To determine the biaxial strain in the (010) plane that gives HfTi2N3 (C2/m) a mean nearest-neighbour distance of 2.122 Å (within 0.001 Å), I performed calculations with r2SCAN in VASP. The available data are limited to the settings -1, -0.5, 0, +0.5 and +1 %.

A first calculation at 0 % yields 2.118 Å. The value so far is too low. Since stretching a crystal usually moves its atoms apart, I move to +1 %, which gives 2.128 Å.

A straight line through the last two runs reaches the target at about +0.40 %. The nearest available setting is +0.5 %, and there I obtain 2.124 Å. I have to conclude that none of the available settings is within the tolerance. The results for the neighbours 0 % and +0.5 % bracket the target of 2.122 Å. Of these, +0.5 % comes closest, giving 2.124 Å. A straight line through the two results would meet the target at roughly +0.33 %.